## Looking for a crystal with a chosen band gap among sheets that contain bromine

My aim was to find a crystal among 10 sheets that contain bromine with a band gap of 2.3 eV, allowing a deviation of 0.1 eV. Each candidate was calculated separately with rVV10 in the unnamed plane-wave code. From earlier calculations, I already knew the mean nearest-neighbour distance of each candidate. These values are listed here:

```
candidate             form  mean nearest-neighbour distance (Å)
GaNiS2Br2     single layer                               2.4019
In2Bi2As3Br3  single layer                               2.7650
GeSnI2Br2     single layer                               2.9770
PbBr2             4 layers                               3.0829
CrSBr             2 layers                               2.4513
InBiI2Br4     single layer                               2.8318
MoTe4Br       single layer                               2.8184
YBr               2 layers                               2.9384
MnFePBr           4 layers                               2.3427
CdFeBr4           2 layers                               2.6915
```

Among sheets that contain bromine, a larger mean nearest-neighbour distance mostly goes with a larger band gap, according to earlier results. This helped me decide which candidate to try.

The search started with CrSBr, whose band gap turned out to be 0.5 eV.

This was too low, so I chose a crystal with a larger mean nearest-neighbour distance next: YBr, whose mean nearest-neighbour distance is 2.9384 Å. It gave 0.0 eV.

The result for YBr moved away from the target, against the rule of thumb, so the mean nearest-neighbour distance is clearly not all that matters. I continued the search anyway. Because the result was too low, I looked for a larger mean nearest-neighbour distance and chose PbBr2 at 3.0829 Å. I got 2.3 eV.

I took this crystal as the answer, having made three runs.